Minimum optical phonon frequency of Al2O3 (R3m) as a function of strain along [0001] under uniaxial stress

The aim is to find the strain along [0001] under uniaxial stress at which Al2O3 (R3m) has a minimum optical phonon frequency of 221.9 cm⁻¹, within 0.7 cm⁻¹. The minimum optical phonon frequency is calculated with PBEsol in VASP 6.6.1. Calculations are available only at -2.4, -1.2, 0, +1.2 and +2.4 %.

The search begins at 0 %, with a result of 225.7 cm⁻¹.

Being above the target, this result alone does not show which way to move. A run at +2.4 % gives 218.2 cm⁻¹.

A straight line through the last two runs reaches the target at about +1.2 %. The nearest available setting is +1.2 %, which gives 222.1 cm⁻¹.

This run is within the tolerance, and the search concludes after three runs.